Exercise: at which share of Cd replaced by Zn does the band gap of MgCdSeS (P3m1) reach 1.901 eV, within 0.030 eV? We answer this with calculations using PBEsol in VASP. The runs can be done at 0, 33.3, 66.7 and 100 %. No other settings are possible.

Start with 33.3 %. The calculation returns 1.551 eV. The value falls short of the target. A second point is needed to see the trend. At 66.7 % we get 1.733 eV. Fit a straight line to the last two points. The target falls at about 98 %. So the next run is at 100 %. It gives 1.917 eV. This value is close enough to the target of 1.901 eV. The search stops here.

For reference, the runs are listed below in the order in which they were made.

| share replaced (%) | band gap (eV) |
|---|---|
| 33.3 | 1.551 |
| 66.7 | 1.733 |
| 100 | 1.917 |